The task is to find which of 11 crystals that contain rhodium has a maximum zone-centre phonon frequency without LO shift of 378.97 cm⁻¹, within 6.00 cm⁻¹. The maximum zone-centre phonon frequency without LO shift is calculated for one candidate at a time with PBEsol in VASP 6.6.1. The candidates and their mean nearest-neighbour distance, known from earlier calculations, are as follows.

| candidate | structure | mean nearest-neighbour distance (Å) |
|---|---|---|
| RhSe2 | Pa-3 | 2.485 |
| ZrRhAs | half-Heusler | 2.613 |
| FeRh | CsCl type | 2.567 |
| Al3Ni2Rh | P4/mmm | 2.502 |
| CoRh | WC type | 2.561 |
| GaRh | P2_13 | 2.506 |
| In2Rh | I4/mcm | 2.750 |
| SrRh2Ge2 | I4/mmm | 2.606 |
| NiAg2Rh | P4/mmm | 2.669 |
| NbRh3 | Cu3Au type | 2.718 |
| YRh3C | Pm-3m | 2.232 |

The selection relies on a trend seen in earlier results for crystals that contain rhodium: a larger mean nearest-neighbour distance mostly accompanies a lower maximum zone-centre phonon frequency without LO shift. The first candidate is In2Rh, with a calculated maximum zone-centre phonon frequency without LO shift of 229.87 cm⁻¹. Since the value falls short of the target, the search moves to a smaller mean nearest-neighbour distance and takes RhSe2 (2.485 Å). Its result is 235.41 cm⁻¹. With the value too low, the next choice is YRh3C, whose mean nearest-neighbour distance of 2.232 Å is smaller. The calculation gives 382.07 cm⁻¹. This meets the target within the tolerance, and the crystal sought is thus identified.